### Finding the biaxial strain in the (001) plane at which La2Hg3Pt3 (Amm2) reaches a set mean nearest-neighbour distance

I want the biaxial strain in the (001) plane that brings the mean nearest-neighbour distance of La2Hg3Pt3 (Amm2) to 2.83 Å, within 0.01 Å, and I find it through PET-OMAD-S calculations in UPET. Calculations can be run at -2.4, -1.6, -0.8 and 0 %, but not at values in between or beyond these.

At 0 %, the first calculation yields 2.88 Å. At this point the result was too high. It is known that stretching a crystal usually moves its atoms apart, so the next run used −1.6 % and gave 2.85 Å. A straight line through the last two runs reaches the target at about −2.67 %. The nearest available setting is −2.4 %, which gives 2.83 Å. The run at −2.4 % meets the target of 2.83 Å with 2.83 Å, after three runs in total.